We looked for a crystal with a band gap of 0.8 eV, give or take 0.1 eV, among 13 crystals that contain zinc. Candidates were calculated one by one with HSE06 in VASP 6.6.1. The crystal structures were relaxed with r2SCAN before these calculations.

We already have the mean atomic mass for all candidates, as shown here:

```
candidate           mean atomic mass (u)
HfZnCu2S4 (I-4)                       62
Cu2ZnSnS4 (Pmn2_1)                    55
Zn2Si2As3P (C2)                       55
Zn4Bi2O (I4/mmm)                      99
Zn3SiSe (P3m1)                        61
ZnGa4CdO8 (F-43m)                     42
Zn2Hg2SeS3 (P3m1)                     88
ZnCd3O4 (Cmmm)                        58
ZnFe4NiO8 (R3m)                       34
ZnBeSn2As4 (I-42m)                    76
ZnBeSn2As4 (I-4)                      76
ZnBePb2As4 (I-4)                      99
Sc2ZnSe4 (spinel)                     67
```

Earlier results for crystals that contain zinc show that those with a higher mean atomic mass mostly have a smaller band gap. This helps decide which candidate to try next.

A first calculation for Zn2Si2As3P gives a band gap of 1.8 eV. Too high. We move to a higher mean atomic mass and try ZnBeSn2As4 (I-42m) (76 u), which gives 0.8 eV. So this is the crystal we were looking for.